## Finding the biaxial strain in the (010) plane that gives TiTa2Nb2N5 (C2/m) the volume per atom I want

The aim is to locate the biaxial strain in the (010) plane for which the volume per atom of TiTa2Nb2N5 (C2/m) comes to 11.29 Å³ within 0.02 Å³, using SevenNet-0 in SevenNet 0.13.0. We can run the calculation at 0, +1, +2 and +3 % and at no other setting.

The search begins at 0 %, which gives 10.82 Å³.

At this point the result is too low. We know that stretching a crystal usually gives it more volume, so the search moves to +2 %, and that run gives 11.13 Å³.

A straight line through the last two runs reaches the target at about +3.0 %. The nearest available setting is +3 %, which gives 11.29 Å³.

That is within the tolerance of the target, so the search stops here.